We look for the biaxial strain in the (0001) plane at which the band gap of CaLiAlF6 (P-31c) reaches 7.72 eV, within 0.01 eV, using PBE in VASP. Only the settings -1, 0, +1 and +2 % are available for runs.

A first run at +1 % returns 7.58 eV.

This lies below the target. A second run at -1 % sets the direction and gives 7.72 eV. This lies within the tolerance of the target, so the search ends after two runs.